We want to find, among 10 crystals of three elements, one whose phonon-limited resistivity at 300 K is 20.7 μΩ cm to within 1.0 μΩ cm. Each candidate is calculated in turn with PBEsol in the unnamed plane-wave code. The following table gives the Fermi velocity of the candidates, as found in earlier calculations.

| candidate | mean Fermi velocity (×10⁵ m/s) |
|---|---|
| TaWMo2 (P2/m) | 7.59 |
| Ti2CN (P-6m2) | 4.50 |
| V2AlC (R3m) | 3.24 |
| TiGa2Ag (P-6m2) | 3.72 |
| Zr2CN (P4/mmm) | 8.02 |
| Ti2InW (P4/mmm) | 3.37 |
| TaNbMo2 (P4/mmm) | 6.99 |
| ZrTiGe2 (R-3m) | 4.01 |
| VMoC2 (P-3m1) | 3.15 |
| AlNiCu (P3m1) | 4.93 |

Earlier results help here. Among crystals of three elements, those whose Fermi velocity is higher mostly have a phonon-limited resistivity at 300 K that is lower, and this guides the choice.

Starting with ZrTiGe2, we obtain 42.4 μΩ cm.

This is too high, so we turn to a crystal with a higher Fermi velocity: TaNbMo2, with 6.99 ×10⁵ m/s. It gives 4.5 μΩ cm.

Since the result is too low, we move to Ti2CN, whose Fermi velocity of 4.50 ×10⁵ m/s is lower. Its result is 18.1 μΩ cm.

Here the search comes to an end without success. According to the guiding rule and the values computed so far, the wanted crystal should have a Fermi velocity from 4.01 ×10⁵ m/s to 4.50 ×10⁵ m/s, but no untried candidate lies in that range. The nearest result was that of Ti2CN, 18.1 μΩ cm.